Which of 15 crystals that contain bismuth reaches a formation energy of -0.81 eV/atom? A deviation of up to 0.10 eV/atom is accepted. The candidates are calculated one after the other, using r2SCAN in VASP.

Known values of the volume per atom from earlier calculations are listed for all candidates.

\begin{tabular}{lrr}
\hline
candidate & structure & volume per atom (Å³) \\
\hline
CsRb3Ag2Bi2F12 & P-4m2 & 19.9 \\
Bi5Sb3S12 & Pm & 25.9 \\
V4Fe4BiSb3 & P-43m & 16.2 \\
LaFe2BiO6 & R-3 & 15.0 \\
LiBiS2 & P4/mmm & 21.5 \\
Ga2InBi2Sb & P3m1 & 33.1 \\
Cd2Ge2Bi2AsP & P1 & 28.8 \\
NbSi2BiO8 & I-4m2 & 11.6 \\
Ba2NbBiO6 & Amm2 & 16.9 \\
Li2HgBi & F-43m & 22.8 \\
AlFeBi2O6 & R3 & 11.8 \\
HgBi3 & I4/mmm & 29.9 \\
AlCu6Bi & Pmm2 & 14.0 \\
KHf2BiO6 & Amm2 & 14.0 \\
BiTe & P6\_3/mmc & 41.4 \\
\hline
\end{tabular}

Earlier results for crystals that contain bismuth show a trend. Those with a larger volume per atom mostly have a higher formation energy. This guides the choice of candidates.

The first candidate is Ba2NbBiO6. Its formation energy comes out as -2.65 eV/atom. The last result is too low. A crystal with a larger volume per atom is next. This is HgBi3, with a volume per atom of 29.9 Å³. It gives 0.19 eV/atom. A linear estimate from the last two results gives a volume per atom of about 25.3 Å³. The closest remaining candidate is Bi5Sb3S12, with 25.9 Å³. Its result is -0.38 eV/atom. By a straight line through the last two points, the target needs a volume per atom of about 22.9 Å³. Of the remaining crystals, Li2HgBi is closest with 22.8 Å³. It yields -0.26 eV/atom. Li2HgBi did not bring the result closer. The volume per atom is only a rough guide. Since the value is too high, CsRb3Ag2Bi2F12 follows. Its volume per atom of 19.9 Å³ is smaller. The calculation gives -2.46 eV/atom. A straight line through the last two results puts the target at a volume per atom of about 22.1 Å³. Among those left, LiBiS2 comes nearest, at 21.5 Å³. It gives -0.79 eV/atom. This crystal is the one sought. The search ends after six runs.